The question here was which of the 11 films that contain aluminium reaches an ionisation energy of 5.163 eV to within 0.040 eV. I used PBEsol+D3 in SIESTA and calculated the candidates one after the other. The atomic positions and cell shapes come from a relaxation that I had done before with PBE.

The following table shows the band gap of the candidates, as known from earlier calculations.

```
candidate         crystal structure    film  band gap (eV)
Al2InSb3(11-20)                P3m1   4.5 Å           1.40
AlInAsP(11-20)                  R3m   6.2 Å           0.46
AlIn2As2P(11-20)               P3m1   4.2 Å           1.85
InAlN2(11-20)                   R3m   6.7 Å           0.99
LaAlO3(100)                  I4/mcm   5.4 Å           3.72
GaAlSb2(11-20)                  R3m  13.2 Å           0.68
AlGa2SbAs2(010)                  Cm   4.2 Å           1.54
AlGa4Sb5(11-20)                 R3m   8.8 Å           0.68
AlGaO3(11-20)                   R3c   9.9 Å           2.07
AlAs(110)               zinc blende   6.1 Å           0.26
AlGa2AsP2(11-20)               P3m1   4.0 Å           1.93
```

My choice was guided by a trend in earlier results for films that contain aluminium: those with a larger band gap mostly also have a higher ionisation energy. I started with AlIn2As2P(11-20), which gave 5.386 eV. The value was too high. I therefore picked AlGa2SbAs2(010), with a smaller band gap of 1.54 eV, and got 5.136 eV. So this is the crystal I was searching for, and I stopped at this point.